We determine the pressure at which the lattice parameter a of FeCo9 (P-6m2) reaches 2.481 Å, within 0.001 Å, using MACE-MPA-0 calculations in MACE 0.3.16. Calculations are available only at 0, 1.5, 3, 4.5 and 6 GPa.

Starting at 1.5 GPa, we obtain 2.500 Å.

It is known that pressure usually shortens the lattice parameters. As the result was too high, the search moved to 3 GPa and obtained 2.493 Å.

A straight line through the last two runs reaches the target at about 5.6 GPa. The nearest available setting, 6 GPa, gives 2.481 Å.

This value falls within the tolerance, and no further runs are needed.